**Which biaxial strain in the (001) plane gives KF (rock salt) the wanted band gap**

This search looks for the biaxial strain in the (001) plane at which the band gap of KF (rock salt) comes to 6.07 eV, within 0.01 eV, using PBEsol+D3 in GPAW 26.7.0. Only the settings -1, 0, +1 and +2 % are available for runs.

A first run at 0 % returns 6.26 eV. To find the direction after a result above the target, we run at +2 % and obtain 6.06 eV.

That is within the tolerance, which ends the search after two runs. By interpolation, the runs give about +1.90 % as the setting for exactly 6.07 eV.